**Selecting among crystals that contain hafnium by band gap**

Among 11 crystals that contain hafnium, one is sought whose band gap is 1.7 eV, within 0.2 eV. Each candidate is calculated in turn, using optB88-vdW in SIESTA. For each candidate, the mean nearest-neighbour distance is already known from earlier calculations. The following table gives these values.

| candidate | structure | mean nearest-neighbour distance (Å) |
|---|---|---|
| HfO2 | P2_12_12 | 2.061 |
| Hf2GaC | P6_3/mmc | 2.442 |
| HfFeB | P-62m | 2.329 |
| BaHfN2 | R3m | 2.147 |
| Hf2SiGeO8 | I-4m2 | 1.779 |
| HfMoTe2S2 | P3m1 | 2.622 |
| HfTa3Si8 | Amm2 | 2.553 |
| Hf2TiO6 | C222 | 1.876 |
| HfSeS | P-3m1 | 2.627 |
| HfNbW4C6 | P3m1 | 2.208 |
| Hf3TiO8 | I-42m | 1.985 |

Earlier results for crystals that contain hafnium show that those with a larger mean nearest-neighbour distance mostly have a smaller band gap. This guides the choice. HfNbW4C6 is the first candidate. Its band gap is 0.0 eV. This falls short of the target. The next crystal, Hf2TiO6, has a smaller mean nearest-neighbour distance of 1.876 Å. Its result is 4.2 eV. On a straight line through the last two points, the target lies at a mean nearest-neighbour distance of about 2.074 Å. HfO2, with 2.061 Å, is nearest among those left. Its result is 3.7 eV. This lies above the target. A crystal with a larger mean nearest-neighbour distance is tried next: BaHfN2, at 2.147 Å. The result is 1.8 eV. This is the crystal that was looked for. The search ends here.